## Setting the longitudinal speed of sound of Pd (fcc) through the share of Pd replaced by Au

This workflow searches for the share of Pd replaced by Au that brings the longitudinal speed of sound of Pd (fcc) to 3.1 km/s (tolerance 0.1 km/s). Each run is a PET-OMAD-S calculation in UPET. Only the settings 0, 25, 50, 75 and 100 % are available for runs in this workflow.

Starting at 75 % gives a value of 3.5 km/s. The result exceeds the target. To establish the direction, a further run is made at 25 %, returning 4.0 km/s.

This moved away from the target. Going in the opposite direction, 100 % gives 3.1 km/s. This lies within the tolerance, so the search ends.